# Which of the crystals that contain mercury has the density of states near the Fermi level we want

The goal: among 10 crystals that contain mercury, find a density of states near the Fermi level of 0.14 states/eV per atom. Within 0.02 states/eV per atom is fine. The density of states near the Fermi level comes from SCAN, run in GPAW 26.7.0, candidate by candidate. One thing to know: the crystal structures came from an earlier relaxation with r2SCAN. For each candidate we already know the mean atomic mass. Here it is:

| candidate | structure | mean atomic mass (u) |
|---|---|---|
| ScHgF4 | R-3m | 53.59 |
| HgZnTe2 | P4/mmm | 130.29 |
| HgPbSeS | P4/mmm | 129.71 |
| Au2HgSnTe2S2 | Fmm2 | 129.07 |
| Ca2HgH6 | I4/mmm | 31.87 |
| HgTe | rock salt | 164.09 |
| HgPtSi | half-Heusler | 141.25 |
| Hg2PCl | P3m1 | 116.90 |
| SrHg2As2 | P-3m1 | 127.73 |
| ZnHgSeS | P4/mmm | 94.25 |

In crystals that contain mercury, earlier results link the two. A higher mean atomic mass mostly means a higher density of states near the Fermi level. We let that steer the choice. Let's begin with HgZnTe2. We get 0.39 states/eV per atom. That's above the target. We go for a lower mean atomic mass: ScHgF4, with 53.59 u. Result: 0.15 states/eV per atom. That matches 0.14 states/eV per atom. This is the one. It took two runs.